This section describes a search among 15 crystals of four elements for a band gap of 0.45 eV, within a tolerance of 0.10 eV. Each candidate was calculated in turn with revPBE as implemented in ABINIT 10.8.3. Before these calculations, the structures were relaxed with a different method, PBEsol. The table below lists the mean atomic mass of each candidate, which is already known.

```
candidate    structure  mean atomic mass (u)
CsPbI2Br          Pmmm                   135
MgAl4CdS8        F-43m                    36
Ba2ZrTiO6         P4mm                    51
TiNbAlC          P-6m2                    45
Mg2ZrTiO6         I4/m                    28
ZnGaTlO4           R3m                    58
Ba3ZrTi2O9        P4mm                    50
K2CuAsCl6        Fm-3m                    43
ZrHfTi2O8           P2                    41
TiNbAsC            R3m                    57
Y2TaNbO8         P-4m2                    48
MgAlGaO4          Imma                    26
Ir2WMoO10           Cm                    59
Sc2Al3Ga3N8         Pm                    31
Sr2ZrHfO6       P4/mmm                    54
```

The choice is guided by earlier results for crystals of four elements: those with a higher mean atomic mass mostly have a smaller band gap.

Starting with MgAlGaO4, we obtain a band gap of 4.09 eV. This is above the target, so we turned to Ir2WMoO10, whose mean atomic mass of 59 u is higher. Its result is 0.00 eV. From the last two results, a straight line suggests a mean atomic mass of about 55 u. The nearest candidate still available is Sr2ZrHfO6, with 54 u, and its result is 3.58 eV. The value lies above the target. A crystal with a higher mean atomic mass is therefore next: ZnGaTlO4, whose mean atomic mass is 58 u. It gives 0.52 eV. This crystal satisfies the target of 0.45 eV, which ends the search.